Which biaxial strain in the (0001) plane gives the wanted mean nearest-neighbour distance for ScCo4Si (P-6m2)

The mean nearest-neighbour distance of ScCo4Si (P-6m2) should come to 2.4315 Å, within 0.0005 Å. I searched for the biaxial strain in the (0001) plane that does this, using PET-OMat-S in UPET. The calculations can only be done at -2.4, -1.2, 0, +1.2 and +2.4 %, so those are the values to pick from.

I began with a run at 0 %. It came out at 2.4259 Å. The value is too low. From physics, stretching a crystal usually moves its atoms apart. So the next run uses +1.2 %. The result is 2.4285 Å. A straight line through the last two runs reaches the target at about +2.6 %. The nearest available setting is +2.4 %. It gave 2.4316 Å. This lies within the tolerance of the target. The search took three runs.